Crystals that contain scandium: a search by maximum zone-centre phonon frequency without LO shift

Which of 12 crystals that contain scandium has a maximum zone-centre phonon frequency without LO shift of 415.01 cm⁻¹, within 20.00 cm⁻¹? The maximum zone-centre phonon frequency without LO shift is calculated for one candidate at a time, with PET-MAD-S 1.6 in UPET. We already have the volume per atom of each candidate from earlier calculations. They are listed below.

```
candidate	structure	volume per atom (Å³)
Sc2GeS	R-3m	19.49
ScTi4TaGa8	C2/m	16.29
Sc3AlIn2N6	P3m1	14.10
ScTaC2	P6_3/mmc	11.75
CaScAgN2	R3m	14.91
Sc2AlN3	I4/mmm	10.40
Y2ScGaN4	P2/m	12.60
ScIn5N6	P31m	15.42
YSc4BN6	P3m1	13.68
ScTiCN	R3m	10.84
LaSc2Ga3N6	P3m1	11.28
YScBN3	P3m1	10.46
```

Earlier results for crystals that contain scandium help here. In these, the maximum zone-centre phonon frequency without LO shift is mostly lower when the volume per atom is larger.

We begin with ScIn5N6 and get 579.02 cm⁻¹. Above the target. The next candidate, Sc2GeS, has a larger volume per atom of 19.49 Å³. It gives 283.07 cm⁻¹. Linear estimate for the volume per atom: about 17.68 Å³. Nearest remaining candidate: ScTi4TaGa8, with 16.29 Å³. Result: 329.97 cm⁻¹. Step back over the results. The rule and the values so far bound the volume per atom from 15.42 Å³ to 16.29 Å³. No untried candidate fits inside these bounds. Best value reached: 329.97 cm⁻¹, for ScTi4TaGa8. Runs made in total: three runs.